### Searching crystals that contain cadmium for a chosen effective electron mass

This search goes through 14 crystals that contain cadmium to find one with an effective electron mass of 0.178 mₑ, within 0.009 mₑ. Candidates are calculated one by one with r2SCAN, using the unnamed code. Earlier calculations give the minimum direct gap of each candidate, as listed below.

| candidate | minimum direct gap (eV) |
|---|---|
| BeCdSeS (Pmm2) | 2.04 |
| MgCdO2 (R-3m) | 2.51 |
| Cd2Sb2O7 (C2/m) | 2.16 |
| Mg2ZnCdS4 (P3m1) | 2.54 |
| Ca2CdHgS4 (P3m1) | 1.21 |
| CsCdBr3 (P6_3/mmc) | 3.59 |
| ZnCdHg4S6 (Cm) | 0.42 |
| CdSn2O3 (C2/m) | 1.99 |
| GaInCdO4 (R3m) | 1.23 |
| ZrCdN2 (P3m1) | 1.66 |
| Mg2ZnCd2HgTe6 (C2) | 1.36 |
| CdAg2SiSe4 (I-42m) | 0.86 |
| Al2Cd3SnO8 (Cm) | 1.52 |
| Mg2CdWSe6 (Imm2) | 0.54 |

For crystals that contain cadmium, earlier results give a useful rule: when the minimum direct gap is larger, the effective electron mass is mostly larger too. The choice below follows this rule.

1. Starting with GaInCdO4, we obtain 0.197 mₑ.
2. The result is above the target. The next choice is a crystal with a smaller minimum direct gap: Ca2CdHgS4, at 1.21 eV. It gives 0.176 mₑ.

The value is within the tolerance. This crystal is therefore the one sought, and the search ends after two runs.